The aim is to identify which of 11 crystals that contain zinc has a band gap of 2.32 eV, within 0.10 eV. The band gap is calculated for one candidate at a time, using HSE06 in VASP 6.6.1.

Values of the volume per atom from earlier calculations are available for each candidate and are shown in the table below.

```
candidate     structure  volume per atom (Å³)
ZnCdSn2Sb4          I-4                  33.1
ZnPbP2            I-42d                  23.9
Sc2ZnO4             R3m                  12.3
ZnSe        zinc blende                  23.1
V2Zn2O7            C2/m                  12.6
Mg4ZnHgO6         P-3m1                  10.2
Zn3P2          P4_2/nmc                  18.6
Zn3Se2S            P3m1                  22.1
Mg2Zn3Se4S          R3m                  23.6
Zn3TeS2          Cmc2_1                  22.6
Zn2AlCuTe4         Ama2                  28.3
```

For crystals that contain zinc, previous results indicate that the band gap is mostly smaller where the volume per atom is larger. The next candidate is chosen on this basis. The first candidate is Zn3Se2S, whose band gap comes out as 2.46 eV. This is too high, so a crystal with a larger volume per atom is chosen next: ZnSe, with a volume per atom of 23.1 Å³. It gives 2.37 eV. The value agrees with the target of 2.32 eV within the tolerance, so this crystal is the one being looked for.